Required strain along [001] under uniaxial stress for a target transverse strain in Ta5Nb (P2/m)

Task: find the strain along [001] under uniaxial stress at which the transverse strain of Ta5Nb (P2/m) reaches 0.47 %, within 0.08 %. Calculations use PBEsol in the unnamed plane-wave code. The run grid is fixed at -2.4, -1.2, +1.2 and +2.4 %. Points between these settings cannot be run.

Run 1 at -2.4 % gives 0.89 %. Current result: too high. From physics, a crystal that is stretched in one direction usually shrinks across it. So the search moves to +1.2 %. Result: -0.41 %. A linear estimate puts the target near -1.2 %. The run at -1.2 %, the nearest available, gives 0.42 %. The target was 0.47 %. This result is within the tolerance, so the search stops.